### Selecting, from crystals of space group P3m1, a crystal of given longitudinal speed of sound

This section searches 12 crystals of space group P3m1 for one whose longitudinal speed of sound equals 3.918 km/s, allowing a deviation of 0.100 km/s. Each candidate is calculated separately in MACE with MACE-MPA-0. Each candidate is listed below together with its mean atomic mass, which is already known.

```
candidate,mean atomic mass (u)
Al3SbAs2,58.76
Nb3CrMoN5,49.67
Mg4SiSnO8,26.57
ZnCdHgTe3,126.86
HfTaNbC3,81.40
Si2Ge2SnC,55.36
Mg2HgSeS2,65.38
Al4B4As3P5,33.18
TiMnBiAs,96.68
Zr2Hf2CN3,74.18
ZnCdO2,52.45
GaIn5As5P,87.45
```

In selecting candidates, use is made of the observation, based on earlier results for crystals of space group P3m1, that a higher mean atomic mass is mostly associated with a lower longitudinal speed of sound. The calculation for Si2Ge2SnC, taken first, gives 5.272 km/s. The result is above the target, which points to a crystal with a higher mean atomic mass. For HfTaNbC3, with a mean atomic mass of 81.40 u, the value obtained is 7.242 km/s. This departs from the rule of thumb: the result for HfTaNbC3 lies further from the target, so factors other than the mean atomic mass must also play a part. To lower the result, a candidate with a higher mean atomic mass is selected, namely ZnCdHgTe3 (126.86 u). It yields 3.028 km/s. To raise the result, a candidate with a lower mean atomic mass is selected, namely TiMnBiAs (96.68 u). It yields 3.938 km/s. The deviation from the target lies within the tolerance. This crystal is accordingly the one sought, found after four runs.